**Finding the biaxial strain in the (100) plane at which CaC2 (I4/mmm) reaches a target mean nearest-neighbour distance**

For CaC2 (I4/mmm), the biaxial strain in the (100) plane is sought at which the mean nearest-neighbour distance equals 1.7062 Å to within 0.0010 Å. The runs use PBEsol in VASP. Calculations can be done at 0, +0.8, +1.6 and +2.4 % and at no other setting.

Starting at +2.4 %, the result is 1.7153 Å. It is known that stretching a crystal usually moves its atoms apart. With the current value too high, the search continues at +1.6 %, which yields 1.7064 Å. This agrees with 1.7062 Å to within the tolerance, and the search is complete.